I looked for the pressure that gives ScAuCl4 (C2/m) a maximum zone-centre phonon frequency without LO shift of 327.62 cm⁻¹, allowing 2.00 cm⁻¹ either way. The calculations use PBE+D3(BJ) in VASP. The available runs cover 0, 1.5, 3 and 6 GPa and nothing in between.

My first calculation is at 0 GPa. It gives 313.45 cm⁻¹.

My first run used a setting at one end of the available range, and the value came out too low. That left only the settings on one side. I ran 1.5 GPa next, and it gave 317.04 cm⁻¹.

A straight line through the last two runs reaches the target at about 5.9 GPa. The nearest setting available is 6 GPa, which gives 333.90 cm⁻¹.

Drawing a straight line through the last two results puts the target at about 4.3 GPa. At 3 GPa, the nearest setting I can use, the result is 322.26 cm⁻¹.

I found no setting that works. 3 GPa and 6 GPa are neighbouring settings, and the target of 327.62 cm⁻¹ lies between their results, but neither result is within the tolerance. The closer one is 3 GPa, at 322.26 cm⁻¹. A straight line between the two results reaches the target at about 4.4 GPa.